Searching crystals of space group Pmmm for a given effective electron mass

We have 16 crystals of space group Pmmm, and we want the one whose effective electron mass comes to 0.217 mₑ, give or take 0.010 mₑ. Each candidate gets its own LDA calculation in VASP 6.6.1. Each candidate's band gap is already known from earlier calculations, and the table collects them:

| candidate | band gap (eV) |
|---|---|
| SiGeSn6O16 | 1.4 |
| RbPbI2Br | 1.8 |
| YScAl2N4 | 0.5 |
| BaSrZrSnO6 | 3.7 |
| BaSrZrTiO6 | 2.3 |
| Sc2AlInN4 | 0.7 |
| Na4BrCl3 | 3.3 |
| Cs4BrCl3 | 4.6 |
| ScAl2InN4 | 1.8 |
| Si2SnPbO8 | 1.0 |
| Rb4BrCl3 | 4.5 |
| Si2GeSnO8 | 2.6 |
| HfSi2SnO8 | 2.0 |
| K2PtSeS | 0.9 |
| K4BrCl3 | 4.4 |
| BaSrZrPbO6 | 1.9 |

For crystals of space group Pmmm, earlier results suggest that a larger band gap mostly goes with a larger effective electron mass. That tells us which candidate to try. We begin with Rb4BrCl3. The calculation gives 0.326 mₑ. The result exceeds the target, so a smaller band gap is needed. BaSrZrSnO6 has 3.7 eV and gives 0.411 mₑ. That went the wrong way: BaSrZrSnO6 took us away from the target. The band gap is only a rough guide. Since the result is too high, the next candidate has a smaller band gap. SiGeSn6O16, with 1.4 eV, gives 0.219 mₑ. This result is close enough to 0.217 mₑ, which makes it the crystal we were after.